The aim of this search is to find which of 13 crystals of space group P6_3mc that contain sulfur has a band gap of 0.40 eV, within 0.06 eV. The band gap is calculated with r2SCAN+rVV10 in VASP for one candidate at a time. Structural relaxation had been carried out with PBE+D3(BJ) before the properties were calculated.

For all candidates the mean atomic mass is available in advance, as shown below.

| candidate | mean atomic mass (u) |
|---|---|
| ZrSeS | 67.4 |
| SnS2 | 60.9 |
| TiSeS | 53.0 |
| MoSeS | 69.0 |
| WSeS | 98.3 |
| HfS2 | 80.9 |
| Al2SeS | 41.2 |
| GaInS2 | 62.2 |
| WTeS | 114.5 |
| MoTeS | 85.2 |
| ZrS2 | 51.8 |
| ReSeS | 99.1 |
| GaS | 50.9 |

The choice was guided by a trend seen in earlier results for crystals of space group P6_3mc that contain sulfur, namely that a higher mean atomic mass mostly comes with a smaller band gap. The search begins with ZrS2, for which the calculation gives 1.09 eV. Since the result lies above the target, the next candidate should have a higher mean atomic mass. This is MoSeS, with 69.0 u, and its calculation gives 0.77 eV. A straight line through the last two results puts the target at a mean atomic mass of about 88.9 u. Of the remaining candidates, MoTeS comes nearest, with 85.2 u, and it gives 0.44 eV. With this result the search is complete: this crystal is the one that was looked for, and it took three runs to find it.